Take 16 crystals that contain oxygen. We're looking for an effective electron mass of 0.17 mₑ, to within 0.04 mₑ. We compute one candidate at a time, with PBEsol in VASP. Earlier calculations gave the minimum direct gap for every candidate. The table lists them.

| candidate | structure | minimum direct gap (eV) |
|---|---|---|
| LaInO3 | Pnma | 2.90 |
| MgZn5O6 | R3 | 1.09 |
| ZrHfTi2O8 | Imm2 | 2.53 |
| SiGeSn2O8 | Cmmm | 1.40 |
| Y3Ta2Al3O14 | C2 | 3.59 |
| HfSiGeSnO8 | P2 | 2.49 |
| BaTi2SnO7 | Imma | 1.12 |
| Zr3SnO8 | Amm2 | 3.10 |
| Y3Sc2In3O12 | R3 | 3.06 |
| Ba2SO | R-3m | 1.98 |
| Ga4CO4 | Cmc2_1 | 2.75 |
| MgZn2In2O6 | R3m | 0.90 |
| LaLu2YO6 | Pm | 3.53 |
| Mg2TiSnO6 | R3 | 3.18 |
| SiGeSn2O8 | P-4m2 | 2.47 |
| TiSeO4 | Cmmm | 1.15 |

Here is a useful trend. Among crystals that contain oxygen, when the minimum direct gap is larger, the effective electron mass is mostly larger too. Earlier results show this. We follow it. Start with Y3Ta2Al3O14. It comes out at 1.83 mₑ. That's above the target. We go for a smaller minimum direct gap: MgZn2In2O6, with 0.90 eV. Result: 0.19 mₑ. That matches 0.17 mₑ. This is the one. It took two runs.